### Finding the biaxial strain in the (100) plane that gives TiRu2Mo (P4/mmm) a chosen density

I tried to determine the biaxial strain in the (100) plane at which TiRu2Mo (P4/mmm) reaches a density of 9.901 g/cm³, allowing a deviation of 0.020 g/cm³. All runs were done with PBEsol in VASP. The settings available to me were -1.6, -0.8, 0, +0.8 and +1.6 %, and no others.

For a starting point I chose 0 %. This gave 10.084 g/cm³.

The value so far was too high. Since stretching a crystal usually lowers its density, I moved to +0.8 %, which gave 9.989 g/cm³.

Using the last two runs for a linear estimate, I expected the target at roughly +1.54 %. At +1.6 %, the closest setting I had, the result was 9.891 g/cm³.

The result is within the tolerance, which ended the search after three runs.